Question: what pressure gives ZnSe (wurtzite) a linear thermal expansion coefficient at 300 K of 5.4 ×10⁻⁶/K, within 0.2 ×10⁻⁶/K? The runs below use PBEsol as implemented in VASP. I can run calculations only at the following settings: 0, 1, 2, 3 and 4 GPa.

Starting at 3 GPa, I get 4.7 ×10⁻⁶/K. The value is below the target. To find the direction, I run a second point at 1 GPa, which gives 6.3 ×10⁻⁶/K. A linear estimate from the two latest runs gives about 2.1 GPa. The closest setting I can use is 2 GPa. It gives 5.4 ×10⁻⁶/K. This result lies within the tolerance of the target, and I stop after three runs.